# Finding the share of As replaced by Sb at which Al6As5P (Pm) reaches a given lattice parameter c

At what share of As replaced by Sb does the lattice parameter c of Al6As5P (Pm) reach 10.0778 Å, to within 0.0400 Å? We answer this with calculations using r2SCAN in VASP. Runs are available only at 0, 40, 60, 80 and 100 %, and no intermediate settings may be used.

The first run, at 0 %, gives 9.7698 Å. With the first setting taken from one end of the range, the value it gives is too low, and so the search can only continue in one direction. Moving on to 60 %, we obtain 10.2072 Å. A linear estimate from the last two points puts the target at roughly 42 %, so the next run is at 40 %, the nearest setting we can use. It yields 10.0706 Å. The result is within the tolerance of the target, so we stop here, having made three runs.